Which of 8 crystals that contain barium has a volume per atom of 38.1 Å³, within 0.7 Å³? We calculate the volume per atom for one candidate at a time with PBE in VASP. The following table gives the known mean atomic mass for each candidate.

| candidate | mean atomic mass (u) |
|---|---|
| BaTl (zinc blende) | 170.9 |
| BaC3 (P6_3/mmc) | 43.3 |
| BaAgF3 (P4/mmm) | 60.4 |
| BaIn2As2 (P2/m) | 103.4 |
| BaBe5H10 (Pm) | 12.0 |
| BaMoC2 (P4/mmm) | 64.3 |
| Ba2W (CdI2 type) | 152.8 |
| BaCd3Se4 (Pm-3m) | 98.8 |

The search is guided by earlier results for crystals that contain barium: where the mean atomic mass is higher, the volume per atom is mostly larger too.

Starting with BaMoC2, we get 24.3 Å³.

Since the value is below the target, the next choice is BaIn2As2, whose mean atomic mass is higher at 103.4 u. The result is 31.1 Å³.

The last two results, joined by a straight line, point to a mean atomic mass near 143.7 u. Running Ba2W, whose mean atomic mass of 152.8 u is the nearest among those left, gives 34.2 Å³.

This is too low, so the next candidate has a higher mean atomic mass: BaTl, with 170.9 u. It gives 62.4 Å³.

The search ends without a match. Based on the results so far and the search rule, the wanted crystal should have a mean atomic mass between 152.8 u and 170.9 u, but none of the untried candidates falls in that range. The closest result came from Ba2W, with 34.2 Å³.